Search among crystals that contain sulfur for a crystal with a prescribed longitudinal speed of sound

Among 11 crystals that contain sulfur, one with a longitudinal speed of sound of 3.553 km/s, within 0.070 km/s, was sought. The longitudinal speed of sound was calculated for one candidate at a time with the unnamed code at the PBE level. From earlier calculations, the following values of volume per atom are available for the candidates.

```json
[
  {"candidate": "GaInS3 (R3c)", "volume per atom (Å³)": 20.80},
  {"candidate": "Ge2SeS (R-3m)", "volume per atom (Å³)": 21.35},
  {"candidate": "Mg3Cd3Se5S (P3m1)", "volume per atom (Å³)": 27.69},
  {"candidate": "Zr2As3PS12 (Pm)", "volume per atom (Å³)": 28.17},
  {"candidate": "HfSO (P2_13)", "volume per atom (Å³)": 15.55},
  {"candidate": "Zn2Cd2SeS3 (P3m1)", "volume per atom (Å³)": 23.85},
  {"candidate": "InPS4 (I-4)", "volume per atom (Å³)": 26.18},
  {"candidate": "Zn3TeS2 (I-4m2)", "volume per atom (Å³)": 23.05},
  {"candidate": "Ge2Se3S (C2)", "volume per atom (Å³)": 28.65},
  {"candidate": "Mg3ZnSe3S (R3m)", "volume per atom (Å³)": 25.10},
  {"candidate": "PbS (rock salt)", "volume per atom (Å³)": 27.12}
]
```

Among crystals that contain sulfur, a larger volume per atom has mostly been found together with a lower longitudinal speed of sound in earlier results. The choice of the next candidate is guided by this.

A first calculation for Mg3ZnSe3S gave 4.723 km/s. A result above the target was obtained, so Zr2As3PS12 was selected, having a larger volume per atom of 28.17 Å³. The calculation gave 3.084 km/s. A linear estimate from the last two results placed the target at a volume per atom of about 27.29 Å³. The nearest candidate left was PbS (27.12 Å³), which gave 3.570 km/s. This crystal is therefore the one that was sought, and the search is ended.